We want a crystal with an estimated Vickers hardness of 5.92 GPa, to within 0.10 GPa, from a list of 13 crystals of space group I-4m2 that contain phosphorus. The calculations, with r2SCAN in VASP 6.6.1, go one candidate at a time.

The starting point is the bulk modulus of each candidate, which earlier calculations have already supplied:

```
candidate   bulk modulus (GPa)
Al4GaAs3P2                  82
In3AsP2                     65
AlIn2P3                     76
Ga3As2P                     76
Ga2InP3                     81
Ga3AsP2                     84
Al3P2N                     115
In2BAsP2                    81
Al2GaP3                     90
In3As2P                     61
Al3AsP2                     86
AlIn4P5                     72
Al3As2P                     81
```

For crystals of space group I-4m2 that contain phosphorus, earlier results suggest a useful rule: where the bulk modulus is higher, the estimated Vickers hardness is mostly higher too. This helps decide which candidate to try. We start with Al2GaP3. Its estimated Vickers hardness is 7.85 GPa. Too high, so we move to a lower bulk modulus. The choice is AlIn4P5, whose bulk modulus is 72 GPa, and its result is 5.66 GPa. To bring the value up toward the target, we take AlIn2P3, with a higher bulk modulus of 76 GPa. Its result is 5.96 GPa. This is close enough to the target of 5.92 GPa, so this crystal is the one the search was looking for, found after three runs.